The question considered here is which strain along [010] under uniaxial stress brings the electronic permittivity of AlInS3 (Cm) to 6.813, to within 0.005. It is answered by calculations in VASP 6.6.1 with PBE+D3(BJ). Runs were possible at -3, -2, -1 and 0 % only, and the discussion below is confined to these settings.

The first calculation, at 0 %, gives 6.752. The value obtained at the extreme setting used first is too low. This leaves only the settings on one side to be examined, beginning with -1 %, for which the calculation gives 6.788. From the last two runs, a linear estimate gives about -1.7 %. Of the available settings, -2 % lies closest, and it yields 6.815. This lies within the tolerance, and the search therefore ends after three runs.